Runs with LDA in VASP were used to locate the strain along [1-100] under uniaxial stress at which the transverse strain of SrAgAs (P6_3/mmc) equals −0.57 % to within 0.07 %. Calculations can only be done at -2.4, -1.2, +1.2 and +2.4 %.

The first run is at −2.4 % and gives 0.79 %.

So far the value is too high. The next setting follows from the fact that a crystal that is stretched in one direction usually shrinks across it, which points to +1.2 %. Its result is −0.37 %.

That moved toward the target without reaching it, so the next run is at +2.4 %. It gives −0.70 %.

No available setting hits −0.57 % within the tolerance. The target falls between +1.2 % and +2.4 %, and of these +2.4 % comes closest with −0.70 %. Linear interpolation between them puts the target at roughly +1.9 %.